### Finding the biaxial strain in the (0001) plane that gives Sc6FeSb2 (P-62m) the wanted density

Calculations with UPET at the PET-OMAD-S level are employed to determine the biaxial strain in the (0001) plane at which the density of Sc6FeSb2 (P-62m) equals 5.11 g/cm³ within 0.01 g/cm³. It should be kept in mind that the available settings are limited to -3, -2, -1 and 0 %.

The opening run is made at 0 % and returns 4.99 g/cm³. The result so far was too low, and since stretching a crystal usually lowers its density, the next run used -2 %, which gave 5.07 g/cm³.

Drawing a straight line through the last two points suggests roughly -3.0 %, so the run is made at the nearest setting, -3 %, which yields 5.11 g/cm³. This value is within the tolerance of the target, so no further runs were needed, and the search was complete after three runs.